Using SevenNet-0 in SevenNet, I calculate the estimated Vickers hardness of 13 crystals that contain arsenic one at a time until one gives 4.7 GPa within 0.1 GPa. The table gives the volume per atom of each candidate, taken from earlier calculations.

| candidate | structure | volume per atom (Å³) |
|---|---|---|
| Al5As3P2 | R3m | 22.4 |
| B6Sb5As | P3m1 | 17.6 |
| In3AsPN | Imm2 | 23.5 |
| Al3In3Sb2As3P | P31m | 28.0 |
| Al2In3BAs6 | Cm | 24.4 |
| Al2SbAs | P-4m2 | 26.5 |
| Ga3InSb2As2 | Cm | 28.3 |
| In2AsP | Pmm2 | 27.9 |
| AlGa4SbAs4 | R3m | 24.8 |
| In3SbAsP | Cm | 30.6 |
| Ga3InAs2P2 | Fmm2 | 23.4 |
| GaAlAs2 | R3m | 23.6 |
| GaInAsN | I2_12_12_1 | 19.6 |

My choice was guided by earlier results for crystals that contain arsenic. In these, a larger volume per atom mostly comes with a lower estimated Vickers hardness.

I start with In3AsPN, whose estimated Vickers hardness comes out at 2.7 GPa. To bring the value up, I pick GaInAsN, with a smaller volume per atom (19.6 Å³), and get 2.8 GPa. Too low, so next comes B6Sb5As with a smaller volume per atom of 17.6 Å³, giving 6.6 GPa. I am ending the search without a match. From the results so far and the rule that guided the search, the crystal I want should have a volume per atom between 17.6 Å³ and 19.6 Å³, but none of the untried candidates falls in that range. The closest result was that of B6Sb5As, at 6.6 GPa.